Calculations with r2SCAN in VASP 6.6.1 are used to find the pressure at which Co5Ni2SiGe3 (P-6m2) has a net spin moment per atom of 0.335 μB. A deviation of up to 0.004 μB is accepted. The crystal structures were relaxed beforehand with PBEsol. The available settings are 0, 3, 6, 9 and 12 GPa, and no others can be run.

At 0 GPa, the first value is 0.422 μB. The first run used a setting at one end of the range, and its result was too high. Only settings on one side of it remain. The next run uses 3 GPa and gives 0.396 μB.

By a linear estimate from the last two runs, the target lies at about 10.0 GPa. The next run uses the nearest setting, 9 GPa, and gives 0.346 μB. The change was in the right direction but too small. Continuing to 12 GPa gives 0.328 μB. The target of 0.335 μB lies between the results for 9 GPa and 12 GPa, which are neighbouring settings. Neither result is within the tolerance. The closer one is 12 GPa, with 0.328 μB. A straight line between the two results reaches the target at about 10.8 GPa.